# Finding a crystal with a given Young's modulus among crystals that contain copper

Goal: among 9 crystals that contain copper, find one whose Young's modulus is 117 GPa within 5 GPa. Method: MACE-MPA-0+D3(BJ) calculations in MACE, one candidate after another.

From earlier calculations, the mean nearest-neighbour distance of every candidate is already known:

| candidate | structure | mean nearest-neighbour distance (Å) |
|---|---|---|
| AlGaCu2O4 | C2/m | 1.8854 |
| CuAgS | Cmcm | 2.3142 |
| CdCu2GeTe4 | I-4 | 2.5971 |
| AlIn2Cu3O6 | C2/m | 1.9117 |
| Y4Cu4SeS3O4 | I4mm | 2.3149 |
| AlGaCu2O4 | Pnnm | 1.8844 |
| CuSiPS | R3m | 2.1739 |
| AlCd2CuTe4 | I-42m | 2.6630 |
| AlGaCu2O4 | P-3m1 | 1.8866 |

Earlier results for crystals that contain copper show that those with a larger mean nearest-neighbour distance mostly have a lower Young's modulus. This rule guides the choice of the next candidate.

1. The first calculation is for AlGaCu2O4 (Pnnm) and gives 167 GPa.
2. The result is above the target. The next choice is a crystal with a larger mean nearest-neighbour distance: CuSiPS, at 2.1739 Å. It gives 74 GPa.
3. To raise the result, we choose a smaller mean nearest-neighbour distance. The candidate AlGaCu2O4 (P-3m1) (1.8866 Å) gives 173 GPa.
4. Too high. Following the rule of thumb, we pick AlIn2Cu3O6, with a larger mean nearest-neighbour distance of 1.9117 Å. The result is 120 GPa.

This result is within the tolerance, so this is the crystal being sought.